### Which biaxial strain in the (100) plane brings WMoN3F3 (Cm) to the wanted mean nearest-neighbour distance?

This report tracks a search: we vary the biaxial strain in the (100) plane for WMoN3F3 (Cm) until its mean nearest-neighbour distance reaches 1.851 Å within 0.001 Å, calculating with PBEsol in VASP. We restrict the search to -2.4, -1.2, 0, +1.2 and +2.4 %, since the setup allows runs at these settings only.

Our first run uses 0 % and returns 1.854 Å. The last run leaves the value too high. It is known that stretching a crystal usually moves its atoms apart. Accordingly, the next run takes −1.2 %, giving 1.852 Å. That meets the tolerance, and the search for 1.851 Å ends here.